Worked example: choosing among films with (010) faces by ionisation energy

Which of 8 films with (010) faces has an ionisation energy of 6.76 eV, to within 0.20 eV? We calculate the ionisation energy for one candidate at a time, using HSE06 in Quantum ESPRESSO 7.5. The crystal structures used here had been relaxed beforehand with another method, r2SCAN.

The band gap of every candidate is already known from earlier calculations, and the values are collected in the following table.

```
candidate     crystal structure    film  band gap (eV)
La3SiI5(010)                P-1   8.7 Å          0.998
CaC2(010)                  C2/c   8.2 Å          3.433
TiO2(010)                  Pbca   9.2 Å          4.102
TiSiO4(010)                Cmmm  12.6 Å          2.625
Sr2PdO3(010)               Immm   6.0 Å          0.455
Sr3P4(010)                 Fdd2  12.9 Å          1.577
YScO3(010)               P2_1/m   7.5 Å          4.495
NaHS(010)                P2_1/m   9.0 Å          4.210
```

For films with (010) faces, earlier results indicate that band gap and ionisation energy mostly rise together: those with a larger band gap tend to have a higher ionisation energy. We let this steer the search. First we calculate TiO2(010) and obtain an ionisation energy of 9.03 eV. This is too high, so we turn to a crystal with a smaller band gap: Sr3P4(010), whose band gap is 1.577 eV. It gives 3.60 eV. From a linear estimate through the last two results, the target should lie at a band gap near 3.046 eV. Of the candidates still open, CaC2(010) at 3.433 eV is nearest. It gives 6.21 eV. Having completed three runs, we can state the outcome of the exercise. The rule of the search, read against the results obtained, requires a band gap between 3.433 eV and 4.102 eV if the crystal is to reach 6.76 eV. Since none of the remaining candidates has a band gap in that range, the search stops here without a match, the nearest result being 6.21 eV for CaC2(010).